# Finding the right number of layers for the ionisation energy of MoS2 (P6_3/mmc)

Our aim was to tune the number of layers until the ionisation energy of MoS2 (P6_3/mmc) came within 0.02 eV of 5.51 eV. All runs were done in VASP with r2SCAN+rVV10. The structures we used were relaxed beforehand with a different method, PBE+D3(BJ). The calculations could be done at 1, 2, 3 and 4 layers only.

The first run, at 4 layers, gives 5.45 eV.
The value from the first run, at the extreme setting, was too low. With only one direction left to go, we moved on to 2 layers. This run gave 5.63 eV.
The target falls between what we got at 2 layers and at 4 layers. We therefore ran 3 layers, between the two, and got 5.50 eV.
This meets the target of 5.51 eV within the tolerance, which ends the search.